**Determination of the strain along [0001] under uniaxial stress at which Sc2AlIn2N5 (R3m) attains a specified minimum direct gap**

The task is to find the strain along [0001] under uniaxial stress at which Sc2AlIn2N5 (R3m) has a minimum direct gap of 1.635 eV, to within 0.006 eV. The answer is sought through PBEsol calculations in VASP 6.6.1. Only the settings -2.25, -1.5, -0.75 and 0 % may be used for the runs.

A first run at -1.5 % gives 1.592 eV. With the value too low and only one run available, the direction is unknown, and a second run at 0 % returns 1.509 eV. Linear estimation from the last two runs suggests -2.28 %. Taking the nearest available setting, -2.25 %, one obtains 1.633 eV. This falls within the tolerance of the target, so the search ends.